Which biaxial strain in the (001) plane brings the volume per atom of Cd2Rh (P4/mmm) to 20.76 Å³, give or take 0.03 Å³? Runs with PBEsol in VASP 6.6.1 settle it. The available runs cover -0.8, 0, +0.8 and +1.6 % and nothing in between.

We start at 0 % and obtain 20.39 Å³. The value so far is too low. Since stretching a crystal usually gives it more volume, the next setting to try is +1.6 %, which gives 20.77 Å³. The run at +1.6 % gives 20.77 Å³, close enough to 20.76 Å³, and the search ends after two runs. Between the runs, interpolation puts the exact value of 20.76 Å³ at about +1.558 %.